At what biaxial strain in the (0001) plane does the band gap of MgScGaO4 (R3m) reach 3.33 eV, within 0.01 eV? We answer this with PBEsol calculations in VASP. Runs are limited to -1.6, -0.8, 0, +0.8 and +1.6 %, and no intermediate settings are available.

Starting at 0 %, we obtain 3.22 eV. This is too low, and a single run does not show which way to go, so a second run is made at +1.6 %. It gives 3.12 eV.

A linear estimate from the last two results places the target near -1.76 %. We therefore run at -1.6 %, the closest available setting, and obtain 3.32 eV. This lies within the tolerance, and the search is complete after three runs in total.

The following table collects all of these runs in the sequence in which they were performed.

```json
[
  {"strain (%)": 0, "band gap (eV)": 3.22},
  {"strain (%)": 1.6, "band gap (eV)": 3.12},
  {"strain (%)": -1.6, "band gap (eV)": 3.32}
]
```